**The strain along [001] under uniaxial stress at which Ti3CoPd2Ge3 (Amm2) attains a prescribed transverse strain**

Calculations with PET-MAD-S 1.6, carried out in UPET 0.3.1, are used to find the strain along [001] under uniaxial stress at which Ti3CoPd2Ge3 (Amm2) has a transverse strain of 0.681 %, to within 0.070 %. At settings other than -2, -1, +1 and +2 %, no runs could be done.

A first run is made at −1 %. It gives 0.329 %. It is known that a crystal that is stretched in one direction usually shrinks across it. With the current value too low, the search therefore moves to −2 %, where the result is 0.683 %.

This lies within the tolerance, and the search ends after two runs. Between the runs, exactly 0.681 % is reached at an interpolated setting of about −1.99 %.